Find the pressure at which Ca2AuN (Heusler) has a minimum direct gap of 0.890 eV, within 0.010 eV. The runs use LAK in VASP. We may compute the crystal at 0, 2.5, 5, 7.5 and 10 GPa and at no other setting.

Start at 0 GPa: the result is 0.789 eV.

Too low already at the end setting: this leaves only the settings on one side. Trying 5 GPa next gives 1.000 eV.

A straight line through the last two runs reaches the target at about 2.4 GPa. The nearest available setting is 2.5 GPa, which gives 0.883 eV.

This is within the tolerance, and the search stops here, after three runs.